# Searching crystals that contain strontium for a wanted formation energy

Here we search 10 crystals that contain strontium for a formation energy of -2.75 eV/atom. The tolerance is 0.08 eV/atom. We calculate one candidate after the other with PBEsol in VASP.

The table below lists the mean nearest-neighbour distance for every candidate, taken from earlier calculations.

| candidate | structure | mean nearest-neighbour distance (Å) |
|---|---|---|
| Sr2YFeO6 | Fm-3m | 2.070 |
| Sr3PbF8 | Pm-3m | 2.505 |
| Sr2PdSe3 | Immm | 2.661 |
| SrWO4 | I4_1/a | 1.924 |
| SrMoSnO6 | P312 | 2.010 |
| SrH2 | Pnma | 2.449 |
| Sr2Zr2Te3Se3 | Amm2 | 2.855 |
| Sr2TaBiO6 | Pmm2 | 2.089 |
| SrPdAs | P6_3/mmc | 2.738 |
| SrHf5 | P2/m | 3.036 |

Earlier results for crystals that contain strontium link the two properties: a larger mean nearest-neighbour distance mostly comes with a higher formation energy. This holds for crystals that contain strontium, and we use it to guide the choice.

We begin with SrH2 and get -0.59 eV/atom. Too high. The next candidate should have a smaller mean nearest-neighbour distance. We choose SrWO4, whose mean nearest-neighbour distance is 1.924 Å, and get -2.71 eV/atom. The search is over after two runs: this crystal is the one we were looking for.